Our task is to find the biaxial strain in the (001) plane for which the density of RhIr (P4/mmm) comes to 18.129 g/cm³, allowing a deviation of 0.030 g/cm³. The calculations are done with PET-OMAD-S in UPET 0.3.1. Runs were not possible at arbitrary settings. We could use -2.25, -1.5, -0.75 and 0 % and no others.

At 0 %, the starting point, the calculation yields 17.799 g/cm³. The result so far is too low. Since stretching a crystal usually lowers its density, the next setting should lie on the side that corrects this, so we ran -1.5 %, which gave 18.143 g/cm³. The value is within the tolerance, which completes the search after two runs.